The question addressed here is the pressure needed for the volume per atom of MgTiO3 (P4mm) to reach 11.1 Å³ within 0.1 Å³. It is answered by LDA calculations run in VASP. Calculations are available only at 0, 2.5, 5 and 10 GPa.

Beginning at 0 GPa, the calculation returns 11.7 Å³. So far the value is too high. It is known that pressure lowers the volume per atom. The next run accordingly used 2.5 GPa and obtained 11.4 Å³.

A straight line through the last two runs reaches the target at about 5.0 GPa. The nearest available setting is 5 GPa, which gives 11.1 Å³. The value falls within the tolerance, which ends the search after three runs.